## Finding the isotropic strain for a target shortest interatomic distance in SnTe (rock salt)

At which isotropic strain does the shortest interatomic distance of SnTe (rock salt) come to 3.264 Å, within 0.002 Å? This is answered with calculations in the unnamed plane-wave code, using PBE. The only settings that can be computed are 0, +1.05, +1.49, +1.72, +2.01, +2.96 and +5.32 %.

The first setting tried is 0 %. The calculation gives 3.205 Å. At this point the value is too low. The relevant fact is that stretching the lattice lengthens the bonds. This points to +1.72 % as the next setting. The run gives 3.260 Å.

The value moved toward the target without reaching it. The search continues in the same direction at +2.01 %. It yields 3.269 Å. The search ends without a match. The target 3.264 Å falls between the results of the neighbouring settings +1.72 % and +2.01 %. Neither lies within the tolerance. The best of the two is +1.72 %, at 3.260 Å. Interpolating linearly, the target would be reached near +1.85 %.